This section follows a search for the biaxial strain in the (001) plane that gives YIn4N5 (I4/m) a band gap of 0.40 eV, within 0.02 eV, the band gap being calculated with PBEsol in VASP 6.6.1. The calculations, however, can be carried out only at the settings -1.5, -0.75, 0, +0.75 and +1.5 %, and the answer must therefore be sought among these values.

Starting at 0 %, one obtains 0.58 eV. As the result is too high and one run is not enough to tell the direction, we try +1.5 % next, which gives 0.39 eV. That is close enough to 0.40 eV, so no further run is needed. Interpolating between the runs, one would reach exactly 0.40 eV at about +1.421 %.